# Searching films with (010) faces that contain nitrogen for a target band gap

This protocol describes a search through 8 films with (010) faces that contain nitrogen for a band gap of 1.66 eV, within 0.07 eV. The candidates are calculated one by one with VASP 6.6.1 at the PBEsol level.

Previous calculations provide the mean nearest-neighbour distance of all candidates, and we summarise them in the table that follows.

| candidate | crystal structure | film | mean nearest-neighbour distance (Å) |
|---|---|---|---|
| Sc4InN5(010) | Immm | 9.0 Å | 2.2001 |
| Ge2N2O(010) | Cc | 8.1 Å | 1.7957 |
| Sc3InN4(010) | C2/m | 4.8 Å | 2.1763 |
| Sc3AlN4(010) | P2_1/m | 6.2 Å | 1.9920 |
| Zr3Hf3SiC2N3(010) | Cm | 15.0 Å | 2.2066 |
| Zr2HfTiN2(010) | Amm2 | 7.6 Å | 2.1475 |
| InAlN2(010) | Pna2_1 | 13.3 Å | 1.9276 |
| HfTiN(010) | Cmmm | 7.5 Å | 2.1058 |

Previous results for films with (010) faces that contain nitrogen suggest a rule we can use here: a larger mean nearest-neighbour distance mostly comes with a smaller band gap. We pick candidates accordingly. Run 1: Sc4InN5(010), which gives 0.66 eV. The value falls short of the target. A candidate with a smaller mean nearest-neighbour distance is Sc3AlN4(010) (1.9920 Å), and its result is 1.09 eV. That is too low, so a crystal with a smaller mean nearest-neighbour distance is next: InAlN2(010), with a mean nearest-neighbour distance of 1.9276 Å. It gives 1.32 eV. Joining the two latest results by a straight line, we expect the target near a mean nearest-neighbour distance of 1.8324 Å. We take Ge2N2O(010), whose mean nearest-neighbour distance of 1.7957 Å is nearest, and obtain 1.79 eV. Here the search is closed with a negative result. The wanted crystal, aimed at 1.66 eV, should have a mean nearest-neighbour distance from 1.7957 Å to 1.9276 Å, judging by the guiding rule and the data at hand. No untried candidate has a mean nearest-neighbour distance there. Of all four runs, the one closest to the goal gave 1.79 eV for Ge2N2O(010).